At which thickness of a film with (11-20) faces does the electron affinity of InN (wurtzite) reach 5.05 eV, within 0.03 eV? We answer this with PW91 calculations in GPAW 26.7.0. Structural relaxation was done beforehand, with PBE. Only the settings 3.6, 5.4, 7.2 and 9 Å are available, so the search is limited to these values.

First setting: 7.2 Å. Result: 4.90 eV. Too low so far. To learn which way to move, we add a run at 5.4 Å, which gives 4.89 eV. This moved away from the target. We switch to the other side and run at 9 Å, which gives 5.03 eV. That result is close enough to the target of 5.05 eV, and we stop after three runs.

The table below lists all runs described above, in the order in which they were made.

```
thickness (Å)  electron affinity (eV)
7.2                              4.90
5.4                              4.89
9                                5.03
```